### Selection from crystals of two elements by maximum zone-centre phonon frequency without LO shift

The search covers 12 crystals of two elements, with the aim of finding a maximum zone-centre phonon frequency without LO shift of 78 cm⁻¹ (tolerance 10 cm⁻¹). Candidates were calculated one after another with PET-OMat-S in UPET.

The mean nearest-neighbour distance of each candidate, taken from earlier calculations, is listed below.

| candidate | structure | mean nearest-neighbour distance (Å) |
|---|---|---|
| FeS2 | Pa-3 | 2.21 |
| Al2Co | Fddd | 2.42 |
| Th5Sn3 | P6_3/mcm | 3.22 |
| Pd3Ir | C2/c | 2.70 |
| ScIr3 | Cu3Au type | 2.79 |
| PtRu7 | P4/mmm | 2.66 |
| ThLa | CsCl type | 3.56 |
| In3Fe | P4_2/mnm | 2.63 |
| GeSn | I-4m2 | 2.88 |
| ReMo2 | Fmmm | 2.72 |
| MgMn | CsCl type | 2.80 |
| HfAl | WC type | 2.99 |

For crystals of two elements, earlier results indicate that the maximum zone-centre phonon frequency without LO shift tends to be lower when the mean nearest-neighbour distance is larger. This was used to select the next candidate.

The search starts with Al2Co, which gives 400 cm⁻¹. The value lies above the target. ThLa, whose mean nearest-neighbour distance is larger at 3.56 Å, was calculated next and gives 75 cm⁻¹. The result matches the target of 78 cm⁻¹ within the tolerance, so this is the crystal sought.